The task is to find which of 8 crystals of four elements has a minimum optical phonon frequency of 17 cm⁻¹, to within 2 cm⁻¹. The minimum optical phonon frequency is calculated for one candidate at a time with PET-OMat-S in UPET. The bulk modulus of each candidate is known from earlier calculations and is listed below.

```
candidate           bulk modulus (GPa)
AlGa2In3As6 (P31m)                  51
LaFe2BiO6 (R-3)                    120
AlGa4Sb3P2 (R3m)                    53
Hg5TeSe2S2 (Imm2)                   42
Mg2Zn2CdS5 (R3m)                    58
Mn5HgTe4Se2 (P3m1)                  35
La2AlGaO6 (P4/mmm)                 183
TaWCN (Pmm2)                       362
```

Earlier results for crystals of four elements show that those with a higher bulk modulus mostly have a higher minimum optical phonon frequency. This guides the choice of candidates. We began with LaFe2BiO6, which gives 57 cm⁻¹. The value exceeds the target. We therefore moved to Mn5HgTe4Se2, whose bulk modulus is lower at 35 GPa, and obtained 18 cm⁻¹. This crystal meets the requirement, and no further candidates need checking.